**Finding the pressure that gives TaNbO5 (Pm) a chosen band gap**

At which pressure does the band gap of TaNbO5 (Pm) reach 2.29 eV, within 0.03 eV? Calculations with r2SCAN in GPAW 26.7.0 answer this. The available settings are 0, 2.5, 5 and 10 GPa, and no others can be run.

A first run at 5 GPa gives 2.41 eV. This is above the target, and one run cannot tell which way to move. A second run at 10 GPa gives 2.98 eV.

The direction was wrong. Going to the other side, at 2.5 GPa, the calculation gives 2.27 eV. That lies within the tolerance around the target of 2.29 eV. The search stops here. An interpolation between the runs puts exactly 2.29 eV at about 2.86 GPa.